Searching silicon-doped crystals for a given substitution energy

The task is to pick from 9 silicon-doped crystals the one whose substitution energy comes within 0.10 eV of 3.99 eV. Calculations with PBEsol in VASP 6.6.1 are run for one candidate at a time. For each candidate, the change in volume per atom has been calculated before, and we gather these values in the table below.

```
candidate,crystal structure,defect,change in volume (%)
AlGaO3,R3,"Si-doped, cell of 40 atoms",1.183
Al7Ga,Cmmm,"Si-doped, cell of 32 atoms",-0.634
Ti2CN,P4/mmm,"Si-doped, cell of 32 atoms",3.643
GaInAsP,R3m,"Si-doped, cell of 32 atoms",-0.454
AlAg,Pm,"Si-doped, cell of 32 atoms",-0.187
B4PN3,Pmm2,"Si-doped, cell of 32 atoms",-0.174
Al4Ag,P-6m2,"Si-doped, cell of 40 atoms",-0.425
AlGa2In2Sb5,Imm2,"Si-doped, cell of 30 atoms",0.357
Al2CS,P3m1,"Si-doped, cell of 36 atoms",-0.477
```

For silicon-doped crystals, earlier results indicate that change in volume per atom and substitution energy mostly rise together: those with a larger change in volume per atom tend to have a higher substitution energy. We let this steer the search.

First we calculate Si-doped Al2CS and obtain a substitution energy of 2.21 eV.

The value lies below the target, so the next candidate should have a larger change in volume per atom. We take Si-doped AlGaO3, with 1.183 %, and obtain 3.07 eV.

We are below the target and therefore move to a larger change in volume per atom. For Si-doped Ti2CN, at 3.643 %, we find 4.04 eV.

This crystal is therefore the one we were looking for.